**Target minimum direct gap in crystals that contain scandium: a candidate search**

The search is for a crystal among 11 crystals that contain scandium whose minimum direct gap is 2.192 eV within 0.070 eV. Calculations with optPBE-vdW in VASP 6.6.1 are done for one candidate at a time.

Earlier calculations provide volume per atom for all candidates, as summarised below.

| candidate | structure | volume per atom (Å³) |
|---|---|---|
| ScGe2BiS5 | R3m | 23.952 |
| Ca2ScBiO6 | R-3 | 13.677 |
| ScGe2SbTe5 | P3m1 | 30.407 |
| Sc2TeSe2 | R3m | 26.738 |
| LaScAu2O4 | C2/m | 16.958 |
| Sr2ScBiO6 | R-3 | 14.355 |
| Ba2ScBiO6 | R-3 | 15.231 |
| ScGe2BiTe5 | P3m1 | 31.020 |
| ScGe2BiTe5 | R3m | 32.031 |
| ScGe2BiSe5 | R3m | 26.817 |
| Sc3AgAs2Te2 | P-4m2 | 29.279 |

Since earlier results for crystals that contain scandium show that a smaller minimum direct gap is mostly found together with a larger volume per atom, the candidates were chosen accordingly.

The first candidate is ScGe2BiSe5, for which a minimum direct gap of 0.459 eV is obtained. To bring the result up, Ca2ScBiO6 was tried, having a smaller volume per atom of 13.677 Å³. It gives 2.210 eV. The search therefore stops here, since this is the crystal that was sought.